**Finding a wanted formation energy among crystals that contain aluminium**

Which of 10 crystals that contain aluminium has a formation energy of -0.3023 eV/atom, within 0.0300 eV/atom? To answer this, the formation energy is computed with PBEsol, using GPAW 26.7.0, for one candidate at a time. The table below lists the mean nearest-neighbour distance of each candidate, taken from earlier calculations.

```
candidate    structure  mean nearest-neighbour distance (Å)
AlGa3In2Sb6       C222                                 2.83
Al2InBi3          P3m1                                 2.77
ScAlGaInAs4         Pm                                 2.51
TiNbAl6           Cmmm                                 2.70
TiAl2Ag           P3m1                                 2.79
Ti2Al5Pt            P2                                 2.72
Al4GaTl3          R-3m                                 3.10
TaAl5             R-3c                                 2.74
Al4CoNi2Rh        Pmmm                                 2.48
Al6Co5Rh        P4/mmm                                 2.47
```

For crystals that contain aluminium, earlier results show a general trend: where the mean nearest-neighbour distance is larger, the formation energy is mostly higher. This trend guides the choice.

For the first candidate, AlGa3In2Sb6, the calculated formation energy is 0.0041 eV/atom. This is too high, so the next candidate should have a smaller mean nearest-neighbour distance: TiNbAl6, with 2.70 Å. It gives -0.4156 eV/atom. Drawing a straight line through the two most recent results points to a mean nearest-neighbour distance near 2.74 Å. Among the crystals left, TaAl5, at 2.74 Å, is nearest, and its result is -0.1938 eV/atom. A straight line fitted to the previous two results reaches the target at a mean nearest-neighbour distance of about 2.72 Å. Of those not yet calculated, Ti2Al5Pt (2.72 Å) comes nearest and yields -0.3966 eV/atom. The search ended without a match. Judging from the results so far and the rule that guided the search, the sought crystal should have a mean nearest-neighbour distance between 2.72 Å and 2.74 Å, but none of the untried candidates falls in that range. The closest result, -0.3966 eV/atom, belonged to Ti2Al5Pt.